The band gap of AlAs (wurtzite) depends on the biaxial strain in the (0001) plane. The aim is a value of 1.76 eV, within 0.03 eV. The runs use G0W0@PBE in VASP. Atomic positions and cells were relaxed beforehand with PBE. Calculations are available only at 0, +1, +2 and +3 %.

The search starts at +1 %. The result is 2.28 eV.
The result is too high. A single run cannot show the direction. The next run is at +2 %, and it gives 2.02 eV.
The straight line through the last two points gives +3.0 %. The nearest possible setting is +3 %. There the value is 1.76 eV.
The tolerance is met. The search took three runs in total.